Search among 10 crystals of three elements for an elastic constant C33 of 509 GPa, within 10 GPa. Method: HSE06 in the unnamed plane-wave code, one candidate per run. Mean nearest-neighbour distance from earlier calculations, by candidate:

| candidate | structure | mean nearest-neighbour distance (Å) |
|---|---|---|
| Zr3C2N | I4/mmm | 2.3130 |
| InIrO4 | I4_1md | 1.9381 |
| TiAl5Cu | P4/mmm | 2.5660 |
| Ta2Al3Co | R-3m | 2.5851 |
| V6CN2 | P-31m | 1.9723 |
| InNiSn | I4/mmm | 2.6953 |
| TaNbN | P4/nmm | 2.2241 |
| CoPtBr6 | R-3 | 2.5045 |
| NbAl10W | P312 | 2.7574 |
| ZrCo2Si2 | I4/mmm | 2.3423 |

Earlier results for crystals of three elements show that those with a larger mean nearest-neighbour distance mostly have a lower elastic constant C33. This guides the choice of candidates.

Starting with CoPtBr6, the calculation gives 69 GPa. Below target. V6CN2, whose mean nearest-neighbour distance is smaller at 1.9723 Å, gives 514 GPa. With a target of 509 GPa, this crystal meets the criterion, and no further crystals are needed.